The pressure at which GaP (zinc blende) reaches a target lattice parameter a

For GaP (zinc blende), the pressure is to be found at which the lattice parameter a comes to 5.4036 Å ± 0.0020 Å. Each setting is calculated with PBEsol in VASP. The possible settings for a run are limited to 0, 0.5, 1 and 1.5 GPa, so the answer has to be found among these values.

A first calculation at 0 GPa returns 5.4352 Å.

The value so far is too high. Since pressure usually shortens the lattice parameters, the next run moves to 0.5 GPa, which gives 5.4248 Å.

Assuming a straight-line dependence through the last two runs, the target would be met at about 1.52 GPa. At 1.5 GPa, the nearest available setting, the result is 5.4047 Å.

This value satisfies the tolerance, so the protocol stops at this point.